**The biaxial strain in the (111) plane at which TiCoSb (half-Heusler) reaches a target static permittivity**

Calculations with PBE in VASP locate the biaxial strain in the (111) plane at which the static permittivity of TiCoSb (half-Heusler) comes to 33.18, accepting a deviation of 0.10. We compute this quantity only at -2.4, -1.2, 0, +1.2 and +2.4 %.

A first calculation at 0 % gives 31.68. The value falls short of the target. Since one run does not reveal the direction, we calculate a second point at +1.2 % and obtain 32.37. From a linear estimate, the target lies at about +2.6 %. The nearest setting we can use is +2.4 %, and it yields 33.13. This result lies within the tolerance, and the search ends.